Reaching a target strain normal to the plane in SiGeO4 (I-4) by adjusting the biaxial strain in the (110) plane

The target is a strain normal to the plane of 0.468 % for SiGeO4 (I-4), with a tolerance of 0.090 %. Runs with PET-OMat-S in UPET are made at different values of the biaxial strain in the (110) plane until it is met. No settings other than -1.5, -0.75, +0.75 and +1.5 % can be run.

At +0.75 %, the first calculation gives -0.455 %. The value so far is too low. It is known that a crystal that is stretched in a plane usually gets thinner across it. The next run therefore uses -0.75 %, which gives 0.454 %. With this value the target is reached within the tolerance. The search is complete.